This experiment searches 12 crystals of four elements for a maximum zone-centre phonon frequency without LO shift of 174 cm⁻¹, allowing 30 cm⁻¹ either way. Each candidate is calculated separately with PET-OMAD-S, using UPET. Known values of the mean atomic mass for the candidates are as follows.

| candidate | mean atomic mass (u) |
|---|---|
| Li2ZnSnS4 (I-42m) | 41 |
| Si5Ge3PbC3 (P3m1) | 50 |
| Nb5V2C3N4 (Imm2) | 47 |
| Na4AlAgSn2 (C2/m) | 58 |
| Al3B3AsN5 (Amm2) | 22 |
| Y2GaSn2Sb (Amm2) | 101 |
| TiCu2HgTe4 (I-42m) | 111 |
| AlGa7As5P3 (Pm) | 61 |
| Al2Ga2PN3 (Pmm2) | 33 |
| Li2NbVO6 (R3) | 25 |
| Sc2GeTe2S2 (Imm2) | 69 |
| SrMg2InGe (I4mm) | 65 |

The choice of candidates is guided by a trend seen in earlier results for crystals of four elements: where the mean atomic mass is higher, the maximum zone-centre phonon frequency without LO shift is mostly lower.

We start with AlGa7As5P3. Its maximum zone-centre phonon frequency without LO shift comes out as 421 cm⁻¹. The value is too high, so the search turns to a higher mean atomic mass: Sc2GeTe2S2, at 69 u, gives 288 cm⁻¹. The result lies above the target, which points to a higher mean atomic mass. The next candidate is Y2GaSn2Sb, with 101 u, and it gives 186 cm⁻¹. With this the search is complete. This crystal meets the target of 174 cm⁻¹ within the tolerance.